CoPd3Si3Ge (Pm): density against pressure

The goal is a density of 8.17 g/cm³ for CoPd3Si3Ge (Pm), within 0.02 g/cm³. The setting varied is the pressure. Calculations use PET-MAD-S 1.6 in UPET 0.3.1. The available settings are limited to 0, 2, 4 and 8 GPa.

Run one uses 4 GPa. It yields 8.00 g/cm³. The current value is too low. It is known that pressure raises the density. The search therefore moves to 8 GPa, which gives 8.18 g/cm³. The target of 8.17 g/cm³ is reached within the tolerance. The search stops after two runs.